The aim is the pressure at which Al (fcc) has a volume per atom of 15.5 Å³, to within 0.1 Å³. Calculations use r2SCAN in the unnamed code. Runs are restricted to 0, 3, 6, 9 and 12 GPa, and the search is confined to these settings.

First, 0 GPa: the run gives 16.0 Å³. It is known that pressure lowers the volume per atom. Because the current value is too high, the next run used 6 GPa and obtained 15.1 Å³. By a straight line through the last two runs, the target lies at about 3.3 GPa. Taking the nearest setting, 3 GPa, the result is 15.5 Å³. This is within the tolerance. The search is complete after three runs.